# Setting the mean nearest-neighbour distance of Ti2TaNbRu4 (P4/mmm) by adjusting the biaxial strain in the (001) plane

Which biaxial strain in the (001) plane brings the mean nearest-neighbour distance of Ti2TaNbRu4 (P4/mmm) to 2.6986 Å, give or take 0.0010 Å? The calculations below, done with PET-OMat-S in UPET, settle it. Keep in mind that calculations could only be done for -1, 0, +1 and +2 %.

At 0 %, the first calculation comes out at 2.7055 Å.

Given that stretching a crystal usually moves its atoms apart and that the result is too high, -1 % is next. That run returned 2.6981 Å.

That is within tolerance of the target, so the search stops here.

To hit 2.6986 Å exactly, interpolation between runs suggests about -0.93 %.